We want the biaxial strain in the (001) plane that brings the in-plane stress of FeCoO2 (P4/mmm) to 2.050 GPa, give or take 0.400 GPa. Calculations with PBEsol, run in VASP 6.6.1, are used to find it. Runs can only be done at -1.5, -0.75, +0.75 and +1.5 %. Nothing in between is available.

At −0.75 % the calculation returns −2.142 GPa. Because more stretching needs more tensile stress, and the current value is too low, +0.75 % is the setting to try next. It gives 2.171 GPa. Inside the tolerance, so no further runs are needed. Two runs in all.